Goal: a work function of 3.13 eV, within 0.10 eV, among 10 films that contain magnesium. Candidates are run singly with r2SCAN in the unnamed code. Earlier calculations provide the following mean nearest-neighbour distances for the candidates.

```
candidate          crystal structure                    film  mean nearest-neighbour distance (Å)
Li2Mg4CoAu(11-20)               R-3m                  11.3 Å                               2.6747
MgZnPd2(101)                       –  9 Å, Mg at the surface                               2.5978
MgB2(10-11)                   P6/mmm                  10.6 Å                               1.9372
BaMg2Ge2(100)                 I4/mmm                   9.2 Å                               2.8035
MgCuO3(0001)                     R-3                  18.2 Å                               1.9088
MgPb(11-20)                     R-3m                   8.9 Å                               3.0539
MgZnO2(100)                     Cmmm                  11.8 Å                               1.9118
Mg2Si(311)              antifluorite                   5.7 Å                               2.5256
CaMg2(10-10)                P6_3/mmc                  16.2 Å                               3.2392
Li2Mg(100)                      Cmcm                   9.8 Å                               2.8625
```

Earlier results for films that contain magnesium mostly pair a larger mean nearest-neighbour distance with a smaller work function. The next candidate is chosen on that basis.

The first candidate is MgPb(11-20), with a work function of 3.75 eV.

The result is above target. Next is CaMg2(10-10), with a larger mean nearest-neighbour distance of 3.2392 Å, giving 3.19 eV.

The target is met within the tolerance, and this crystal ends the search.